Which biaxial strain in the (001) plane gives FeCuI4 (Cm) the wanted volume per atom

At which biaxial strain in the (001) plane does the volume per atom of FeCuI4 (Cm) reach 28.677 Å³, within 0.100 Å³? rev-vdW-DF2 calculations in VASP answer this. Only the settings -4.5, -3, -1.5 and 0 % can be computed.

At -4.5 %, the first run yields 28.313 Å³.
So far the result is too low. Because stretching a crystal usually gives it more volume, the search moves to -3 %. The result there is 28.890 Å³.
The settings -4.5 % and -3 % are neighbours, and the target of 28.677 Å³ falls between their results. Neither is within tolerance. The best available is -3 %, with 28.890 Å³. Interpolation between the two suggests about -3.6 %.